Search over thickness of a film with (11-20) faces for a prescribed density of states near the Fermi level of TiP (P6_3/mmc)

The question addressed here is which thickness of a film with (11-20) faces gives TiP (P6_3/mmc) a density of states near the Fermi level of 0.687 states/eV per atom, with a tolerance of 0.004 states/eV per atom. The answer is obtained from PBEsol calculations in VASP 6.6.1. Calculations are available only at the following settings: 3.5, 5.2, 6.9 and 8.6 Å.

The search begins at 3.5 Å, where the result is 0.585 states/eV per atom. With the first run placed at the limit of the range and its value below the target, the choice of direction is fixed. The workflow proceeds to 5.2 Å, for which the result is 0.594 states/eV per atom. The last step went in the right direction but not far enough, so the next run is made further on, at 6.9 Å. It gives 0.676 states/eV per atom. Since the previous step moved toward the target without reaching it, the setting is advanced to 8.6 Å, where the result is 0.687 states/eV per atom. This result is within the tolerance, and the search ends after four runs.